The question is which of 9 crystals that contain iron has a shear modulus of 46.3 GPa, within 0.5 GPa. To answer it, the shear modulus is calculated with EAM in LAMMPS 22 Jul 2025, one candidate after the other.

Earlier calculations give the mean nearest-neighbour distance for every candidate, as shown in the table.

```
candidate  structure  mean nearest-neighbour distance (Å)
FeNiPt2         Pmmm                                 2.60
FeNi2Pd          R3m                                 2.52
Fe3Co2Ni       P-3m1                                 2.45
FePd         WC type                                 2.66
Fe2Co3Cu3       P4mm                                 2.51
Fe3CoNi4          Pm                                 2.49
Fe2Ni2Pt        R-3m                                 2.50
FeCo6Pt        Fm-3m                                 2.53
Fe4Co3Pd      P4/mmm                                 2.46
```

The choice here is guided by earlier results for crystals that contain iron: a larger mean nearest-neighbour distance mostly comes with a lower shear modulus.

The first candidate is Fe4Co3Pd, and its shear modulus comes out as 65.6 GPa. Since the value is too high, we turn to FePd, with a larger mean nearest-neighbour distance of 2.66 Å. The result is 46.6 GPa. That matches the target of 46.3 GPa, so this is the crystal that was sought.